# Search among point defects in crystals that contain carbon for a target maximum gap near the Fermi level

The question is which of 14 point defects in crystals that contain carbon has a maximum gap near the Fermi level of 1.236 eV, within 0.200 eV. The maximum gap near the Fermi level is calculated with PBEsol in the unnamed code, one candidate at a time.

The distance to the site's neighbours of each candidate is known from earlier calculations. The values are listed below.

<table>
<tr><th>candidate</th><th>crystal structure</th><th>defect</th><th>mean distance to neighbours (Å)</th></tr>
<tr><td>AgBC4N4</td><td>P-43m</td><td>Se-doped, cell of 40 atoms</td><td>1.688</td></tr>
<tr><td>HfSi7C8</td><td>Pm</td><td>6.25% N</td><td>1.942</td></tr>
<tr><td>LaCO</td><td>C2/m</td><td>Ti-doped, cell of 24 atoms</td><td>1.992</td></tr>
<tr><td>Si3SnC4</td><td>P3m1</td><td>8.33% In, −1.5% biaxial strain in the (0001) plane</td><td>2.118</td></tr>
<tr><td>SiC2N4</td><td>Pn-3m</td><td>Ge-doped, cell of 56 atoms</td><td>1.628</td></tr>
<tr><td>LiH3C3N3ClO3</td><td>R3m</td><td>S-doped, cell of 56 atoms</td><td>2.054</td></tr>
<tr><td>Si2CO6</td><td>C2</td><td>B-doped, cell of 54 atoms</td><td>1.452</td></tr>
<tr><td>TiSiC2</td><td>R3m</td><td>Sb-doped, −1% biaxial strain in the (0001) plane, cell of 64 atoms</td><td>2.094</td></tr>
<tr><td>Si5SnC6</td><td>Cm</td><td>Sb-doped, cell of 48 atoms</td><td>2.063</td></tr>
<tr><td>Si2CN4</td><td>Aea2</td><td>Ge-doped, cell of 28 atoms</td><td>1.661</td></tr>
<tr><td>Sc4C3</td><td>I-43d</td><td>Ag-doped, cell of 28 atoms</td><td>2.247</td></tr>
<tr><td>AgCSN</td><td>C2/c</td><td>Sb-doped, cell of 32 atoms</td><td>2.105</td></tr>
<tr><td>KCSN</td><td>Pbcm</td><td>P-doped, cell of 32 atoms</td><td>1.597</td></tr>
<tr><td>Si3CO8</td><td>C2</td><td>Al-doped, cell of 48 atoms</td><td>1.747</td></tr>
</table>

Guide for the search: earlier results for point defects in crystals that contain carbon. In these, the maximum gap near the Fermi level is mostly smaller where the distance to the site's neighbours is larger.

The first candidate is Se-doped AgBC4N4. Its maximum gap near the Fermi level comes out as 2.482 eV. Since the value is too high, HfSi7C8 with 6.25% N follows. Its distance to the site's neighbours of 1.942 Å is larger. The calculation gives 1.498 eV. The target should lie near a distance to the site's neighbours of 2.010 Å, by a straight line through the last two results. Ti-doped LaCO has 1.992 Å, the nearest value left. The calculation gives 2.274 eV. The rule of thumb fails for Ti-doped LaCO. Its result lies further from the target. Other factors besides the distance to the site's neighbours matter. Since the value is too high, Si3SnC4 with 8.33% In follows. Its distance to the site's neighbours of 2.118 Å is larger. The calculation gives 0.912 eV. A straight line through the last two results puts the target at a distance to the site's neighbours of about 2.088 Å. Among those left, Sb-doped TiSiC2 comes nearest, at 2.094 Å. It gives 1.176 eV. This is the crystal looked for. The search concludes.